Using Quantum ESPRESSO 7.5 and LDA, we sought the share of P replaced by As at which the mean nearest-neighbour distance of LiZnP (half-Heusler) comes to 2.467 Å, with a tolerance of 0.004 Å. Runs are available only at 0, 25, 50, 75 and 100 %.

Starting at 50 %, we obtain 2.452 Å.
This falls short of the target, but a single run cannot show the direction. At 25 %, the second run yields 2.437 Å.
From a straight line through the last two runs, the estimate is 75 %. The run at 75 %, nearest to it, gives 2.466 Å.
That matches 2.467 Å within tolerance, so the search stops here, after three runs.